We are looking for a crystal among 12 crystals that contain tungsten whose formation energy is -2.1588 eV/atom to within 0.1000 eV/atom. The formation energy is calculated for one candidate after another, using PBEsol in VASP 6.6.1.

To guide the search, we can use the mean atomic mass of each candidate, which is already known and given in the table.

| candidate | structure | mean atomic mass (u) |
|---|---|---|
| ZrTiW2C4 | C2/m | 69 |
| CoW2 | Fmmm | 142 |
| NbIr2WO8 | Pm | 66 |
| SrNiWPbO6 | F-43m | 63 |
| Ta2W2Te6SeS | Pm | 134 |
| WMoS6 | P4/mmm | 59 |
| YbTiWO6 | P4mm | 56 |
| Nb2VWO8 | Pmmm | 46 |
| WMoN2 | C2/m | 77 |
| CrPt2W5 | P-4m2 | 170 |
| TiNb2Co8W | P3m1 | 74 |
| WO3 | P4/ncc | 58 |

Our choice was guided by earlier results for crystals that contain tungsten, which show that those with a higher mean atomic mass mostly also have a higher formation energy.

The first candidate is SrNiWPbO6, and its formation energy comes out as -1.9602 eV/atom.

Since we are above the target, we look for a lower mean atomic mass. For YbTiWO6 it is 56 u, and the result is -2.8935 eV/atom.

That is too low. The next candidate should have a higher mean atomic mass, so we choose WMoS6, with 59 u, and obtain -0.0253 eV/atom.

We need to bring the value down, so the next crystal should have a lower mean atomic mass. We pick WO3 (58 u) and get -2.2088 eV/atom.

The calculation for WO3 gives -2.2088 eV/atom, which meets the target. We needed four runs in all.